Using PBE in VASP, we searched for the strain along [0001] under uniaxial stress at which the volume per atom of TiSiC2 (R3m) equalled 11.82 Å³ within 0.01 Å³. The available settings were -2, -1, 0, +1 and +2 %, and no calculations were made between or beyond them.

Starting at 0 %, we found 11.85 Å³.

At this stage the value was too high. It is known that stretching a crystal usually gives it more volume. The search therefore continued with -2 %, and the result was 11.71 Å³.

With the target between the values at -2 % and 0 %, the next setting was -1 %, in between. It gave 11.78 Å³.

Between -1 % and 0 % there were no further settings to try. The target, 11.82 Å³, lay between their results, and both missed it by more than the tolerance. The closest result was 11.85 Å³, from 0 %. A linear interpolation reached the target at about -0.4 %.